# Exercise: searching crystals that contain silicon for a wanted maximum zone-centre phonon frequency without LO shift

Exercise: which of 9 crystals that contain silicon has a maximum zone-centre phonon frequency without LO shift of 406.39 cm⁻¹, within 5.00 cm⁻¹? The maximum zone-centre phonon frequency without LO shift is calculated with PET-MAD-S 1.6 in UPET, one candidate at a time. For every candidate we already know the mean atomic mass. The table gives it.

| candidate | structure | mean atomic mass (u) |
|---|---|---|
| SiSn2Pb | P-4m2 | 118 |
| SrAg2Si2 | I4/mmm | 72 |
| SiGe | Fmmm | 50 |
| HfPtSi2 | Pmn2_1 | 107 |
| Cu2HgSiSe4 | I-4 | 84 |
| NbW3Si6Ge2 | Cm | 80 |
| W10Si5Ge | Fmm2 | 128 |
| Pd2Pt2Si3Ge | Pm | 95 |
| HfSi2Ge2C | P3m1 | 65 |

What do earlier results tell us? For crystals that contain silicon, the maximum zone-centre phonon frequency without LO shift is mostly lower when the mean atomic mass is higher. We pick candidates with this in mind.

We start with HfPtSi2. The result is 373.39 cm⁻¹. This is too low. So we pick a crystal with a lower mean atomic mass: Pd2Pt2Si3Ge, with 95 u. It gives 378.73 cm⁻¹. We are too low. A crystal with a lower mean atomic mass should help. Cu2HgSiSe4 has 84 u and gives 364.26 cm⁻¹. The value for Cu2HgSiSe4 went away from the target. The mean atomic mass is clearly not the only factor. The search continues. We are too low. A crystal with a lower mean atomic mass should help. NbW3Si6Ge2 has 80 u and gives 406.12 cm⁻¹. This crystal meets the target of 406.39 cm⁻¹. We stop after four runs.